### Finding a crystal with a set Debye temperature among crystals of four elements

Which of 10 crystals of four elements reaches a Debye temperature of 288.5 K? A deviation of up to 10.0 K is accepted. The candidates are calculated one after the other, using SevenNet-0 in SevenNet.

For each candidate, the mean nearest-neighbour distance was calculated earlier. The table below collects these values.

| candidate | structure | mean nearest-neighbour distance (Å) |
|---|---|---|
| BaZr2SnO6 | Pmm2 | 2.172 |
| YZnGaO4 | R3m | 2.010 |
| Y2Si3As4O3 | P-42_1m | 2.070 |
| CsRbCl2O6 | R3m | 1.844 |
| Co2NiRuSi8 | R3m | 2.328 |
| CoNi2RuSi8 | R3m | 2.331 |
| MgZn3CdO5 | Cm | 2.020 |
| Ga2SiGeO7 | Cm | 1.724 |
| Ta2VCN2 | P3m1 | 2.188 |
| LuYSi2O7 | C2 | 1.751 |

Earlier results cover crystals of four elements. Within this group, the Debye temperature is mostly lower when the mean nearest-neighbour distance is larger. This trend guides the next choice.

First, Y2Si3As4O3 is tried. Its Debye temperature is 248.3 K. Since the value is too low, YZnGaO4 follows. Its mean nearest-neighbour distance of 2.010 Å is smaller. The calculation gives 443.0 K. A straight line through the last two results puts the target at a mean nearest-neighbour distance of about 2.058 Å. Among those left, MgZn3CdO5 comes nearest, at 2.020 Å. It gives 366.5 K. After three runs, the search is closed without a result. By the guiding rule and the values obtained, the wanted crystal should have a mean nearest-neighbour distance between 2.020 Å and 2.070 Å. No remaining candidate has a mean nearest-neighbour distance in that range. The nearest value came from Y2Si3As4O3, at 248.3 K.